So for BN (wurtzite), we're looking for the biaxial strain in the (11-20) plane where the mean nearest-neighbour distance comes out at 1.572 Å, within 0.001 Å. The runs are GFN1-xTB, done in tblite. Runs are possible at -1.6, -0.8, 0, +0.8 and +1.6 %. That's the full list.

The first run is at 0 %, and it gives 1.564 Å. The last value was too low. We know stretching a crystal usually moves its atoms apart. That tells us the side to search. +0.8 % is next, and it gives 1.568 Å. The straight line through the last two results reaches the target near +1.60 %. So next is +1.6 %, the closest we have. That gives 1.572 Å. This one is within the tolerance. So we are finished. It took three runs.